The question is at which strain along [001] under uniaxial stress the transverse strain of Li4SiGeO6 (Cm) reaches −0.285 %. A tolerance of 0.060 % is allowed. Calculations with PET-OMat-S in UPET answer it. We can run the calculation at -2.4, -1.2, +1.2 and +2.4 %, and at no other setting.

First run: at +2.4 %, the value is −0.549 %. The value so far is too low. We know that a crystal that is stretched in one direction usually shrinks across it. The next setting is therefore −1.2 %. It gives 0.312 %.

A straight line through the last two runs reaches the target at about +1.3 %. The nearest available setting is +1.2 %. It gives −0.292 %. That lies within the tolerance. The search took three runs.